Among 15 crystals of three elements, one with an elastic constant C11 of 445.74 GPa, within 10.00 GPa, is wanted. The calculations are done with PBEsol in VASP, candidate by candidate. From earlier calculations, the candidates have the following values of mean nearest-neighbour distance.

| candidate | structure | mean nearest-neighbour distance (Å) |
|---|---|---|
| Zn6TeS5 | P31m | 2.3443 |
| TiAlIr | I4mm | 2.6158 |
| TlBiS2 | R-3m | 2.9043 |
| TaWN | P3m1 | 2.1325 |
| BaFe2As2 | I4/mmm | 2.5056 |
| YAg3B | Pm-3m | 2.3933 |
| GaCu2Ag | F-43m | 2.6024 |
| Ga3AlAs4 | P-4m2 | 2.4541 |
| Li2PdH4 | I4/mmm | 1.7956 |
| SrCrO2 | P4/mmm | 2.1063 |
| CdGeAs2 | I-42d | 2.4945 |
| In2BSb3 | I-4m2 | 2.5921 |
| CsLiS | P6_3/mmc | 2.8168 |
| ScInN2 | P4/mmm | 2.2766 |
| WMoB2 | I-4m2 | 2.0905 |

The choice of candidate is guided by earlier results for crystals of three elements, in which a larger mean nearest-neighbour distance mostly came with a lower elastic constant C11.

First, we calculate CsLiS. The result is 50.72 GPa. The value lies below the target. We therefore choose a crystal with a smaller mean nearest-neighbour distance, namely WMoB2 (2.0905 Å), which gives 589.06 GPa. Drawing a straight line through the previous two points, the target should be near a mean nearest-neighbour distance of 2.2839 Å. The nearest remaining candidate is ScInN2, at 2.2766 Å, which gives 381.52 GPa. The linear estimate from the last two results is a mean nearest-neighbour distance of about 2.2190 Å. The closest remaining candidate is TaWN, with 2.1325 Å, and it yields 448.62 GPa. Since this is close enough to 445.74 GPa, we have found the crystal and stop here after four runs.